**Finding the share of Sc replaced by In that gives ScN (rock salt) a chosen mean nearest-neighbour distance**

The question here is at which share of Sc replaced by In the mean nearest-neighbour distance of ScN (rock salt) reaches 2.301 Å, within 0.004 Å. We answer it with PBEsol calculations in Quantum ESPRESSO 7.5. Keep in mind that runs are possible only at 0, 25, 50, 75 and 100 %, and at no other setting.

The first run is at 50 %, and it gives 2.272 Å. That falls short of the target. Since one run can't show the direction, we also try 100 %, which gives 2.320 Å. From the last two runs, a linear estimate says about 80 %. We go to 75 %, as close as we can get, and the result is 2.302 Å. This result is close enough to the target of 2.301 Å, which ends the search.